At which thickness of a film with (111) faces does the electron affinity of K2S (antifluorite) reach 0.81 eV, to within 0.01 eV? Calculations with r2SCAN in VASP 6.6.1 can answer that. Here the choice is restricted: a run can be set up at 4.2, 8.5, 12.7 and 17 Å, but nowhere else.

At 12.7 Å, the starting point, the result is 0.78 eV. With the value too low and no direction yet known, the next calculation goes to 8.5 Å. It returns 0.81 eV. Close enough: the search is complete.